Using VASP and PBE, we search for the biaxial strain in the (0001) plane at which CoIr (NiAs type) reaches a density of 15.82 g/cm³ within 0.04 g/cm³. Calculations are available only at the following settings: 0, +1.2, +2.4 and +3.6 %.

We begin at +2.4 % and obtain 15.56 g/cm³.

So far the result is too low. We know that stretching a crystal usually lowers its density. Following that, the next run uses 0 % and yields 16.13 g/cm³.

From a linear estimate based on the last two results, the target lies near +1.3 %. At +1.2 %, the closest setting, the result is 15.84 g/cm³.

So +1.2 % is the answer, giving 15.84 g/cm³.